Finding the share of Ba replaced by Pb at which BaTiO3 (R3m) reaches a wanted volume per atom

This search targets a volume per atom of 13.123 Å³ (within 0.030 Å³) for BaTiO3 (R3m), varying the share of Ba replaced by Pb. All runs use PBE in VASP. Runs can be performed at 0, 33.3, 66.7 and 100 %, but not at any intermediate setting.

We start at 33.3 %, which gives 13.309 Å³. The value is above the target. A second run at 66.7 % is needed to find the direction, and gives 13.108 Å³. This lies within the tolerance, which completes the search. To hit 13.123 Å³ exactly, interpolation suggests a setting of about 64.2 %.